### Finding the pressure that sets the Poisson's ratio of Na (bcc)

Which pressure brings the Poisson's ratio of Na (bcc) to 0.389 within 0.004? Runs with PBEsol in Quantum ESPRESSO answer this. The search is limited to 0, 2, 4, 6 and 8 GPa. Runs at other settings are not possible.

We start at 0 GPa. The result is 0.340. After a first run at the end of the range that came out too low, only one direction is left. 2 GPa gives 0.374. The change was in the right direction but too small. A run further on, at 6 GPa, gives 0.403. From the last two runs, a straight line hits the target at roughly 4.1 GPa. At 4 GPa, the closest setting, the result is 0.392. The value is close enough. The search ends after four runs.